Matching a wanted formation energy within crystals that contain gallium

This search runs through 11 crystals that contain gallium one by one. It stops at a formation energy of −1.23 eV/atom, within 0.06 eV/atom. All calculations use SevenNet-0 in SevenNet. Each candidate has a volume per atom from earlier calculations. These are listed below.

| candidate | structure | volume per atom (Å³) |
|---|---|---|
| KNaGa2O4 | P-1 | 11.85 |
| GaIn2P3 | Imm2 | 24.43 |
| Ga3Pt2 | P-3m1 | 17.01 |
| Ga2SbP | P3m1 | 24.88 |
| GaMo2C | P6_3/mmc | 13.54 |
| Sc6Al3GaB2N12 | P31m | 11.70 |
| Sc4GaInBi2N8 | Cmmm | 12.81 |
| ScAlGa2O6 | P4/mmm | 11.83 |
| YSc6GaN8 | P-1 | 11.77 |
| GaInO3 | R-3 | 11.60 |
| ScAl2GaN4 | P4/mmm | 9.63 |

Earlier results cover crystals that contain gallium. In these, the formation energy is mostly higher where the volume per atom is larger. The search uses this as a guide. The first candidate is GaInO3. Its formation energy comes out at −1.70 eV/atom. This undershoots. The search turns to Ga3Pt2, whose volume per atom is larger at 17.01 Å³. The result is −0.61 eV/atom. The linear estimate calls for a volume per atom near 13.93 Å³. The closest remaining candidate is GaMo2C, with 13.54 Å³. The result is −0.22 eV/atom. The result for GaMo2C moved away from the target. This goes against the rule of thumb. The volume per atom alone does not decide the outcome. With the value too high, the next choice is Sc6Al3GaB2N12, whose volume per atom of 11.70 Å³ is smaller. The calculation gives −1.19 eV/atom. This crystal fits the requirement. No further candidates are needed.